At what strain along [0001] under uniaxial stress does the mean nearest-neighbour distance of ZnS (P6_3mc) come to 2.360 Å, give or take 0.001 Å? This search answers the question with PBE calculations run in the unnamed code. Runs are available at 0, +1.5, +3 and +4.5 % and at no other settings.

The search opens with a run at 0 %, which gives 2.357 Å. The value obtained so far is too low. Since stretching a crystal usually moves its atoms apart, the next run uses +3 %, which gives 2.364 Å.

Fitting a straight line through the last two runs, we expect the target near +1.3 %. The closest setting available is +1.5 %, and there the result is 2.360 Å. This is within the tolerance, so the search is complete.

For reference, the runs are listed below in the order in which they were made.

```
strain (%)  mean nearest-neighbour distance (Å)
0                                         2.357
3                                         2.364
1.5                                       2.360
```